# Workflow record: Poisson's ratio of Li3PS4 (I-42m) controlled by share of S replaced by Se

Runs with LDA in the unnamed plane-wave code were made to find the share of S replaced by Se at which Li3PS4 (I-42m) had a Poisson's ratio of 0.358, within 0.001. Calculations could be carried out only at 25, 50, 75 and 100 %.

The search began at 100 %, which gave 0.372. A value that was too high came from the first run, which had used the setting at the end of the range. The search therefore continued with 50 % on the only side left, and this run gave 0.358. The tolerance was met at this point, and the search ended.